Search over pressure for a target lattice parameter a in Ba2TiSnO6 (P4/mmm)

The task is to find the pressure at which the lattice parameter a of Ba2TiSnO6 (P4/mmm) reaches 4.065 Å, within 0.002 Å, using rigid-ion Morse calculations in LAMMPS. The available settings were limited to 0, 2, 4 and 6 GPa.

The search begins at 6 GPa, with a result of 4.033 Å. It is known that pressure usually shortens the lattice parameters. With the current value too low, this points to 4 GPa, and the result there is 4.048 Å. From a linear estimate through the last two runs, the target lies near 1.7 GPa, so the next run is at 2 GPa, the closest setting available. It gives 4.064 Å. With this value inside the tolerance, the search stops after three runs.